Runs with r2SCAN in VASP are used to find the biaxial strain in the (100) plane that brings the mean nearest-neighbour distance of ZrSnPb2O6 (Amm2) to 2.096 Å, within 0.001 Å. The choice is limited to -3, -2, -1 and 0 %, since runs are possible only there.

At 0 %, the first run gives 2.105 Å.

So far the result is too high, and stretching a crystal usually moves its atoms apart. The search therefore continues with -1 %, giving 2.102 Å.

A linear estimate from the last two runs puts the target near -3.0 %. The closest available setting is -3 %, which gives 2.090 Å.

A straight line through the last two runs reaches the target at about -2.0 %. The nearest available setting, -2 %, gives 2.096 Å.

This meets the target of 2.096 Å within the tolerance after four runs.